### Finding the pressure at which RhO2 (rutile) has the density we want

Here is the question. At which pressure does the density of RhO2 (rutile) reach 7.248 g/cm³, within 0.008 g/cm³? We answer it with r2SCAN calculations in the unnamed code. Nothing between the listed points is computed. The available settings are 0, 1.5, 3 and 6 GPa.

At 0 GPa, the first run gives 7.211 g/cm³. The value came out too low. What we know is that pressure raises the density. So 3 GPa is the sensible next step. It gives 7.292 g/cm³. Use the last two points for a linear estimate. That gives about 1.4 GPa. The available setting nearest to it is 1.5 GPa, with 7.252 g/cm³. That is close enough to the target. The search took three runs.